We look for the share of S replaced by Te at which InBiS3 (R3m) has a band gap of 0.26 eV. A deviation of up to 0.05 eV is accepted. The calculations use SCAN+rVV10 in VASP 6.6.1. We can run calculations at the following settings only: 0, 33.3, 50 and 83.3 %.

A first calculation at 33.3 % yields 0.70 eV. The result is above the target. A single run gives no direction. So a second run follows at 83.3 %, and it gives 0.28 eV. That meets the target of 0.26 eV. No further runs are needed.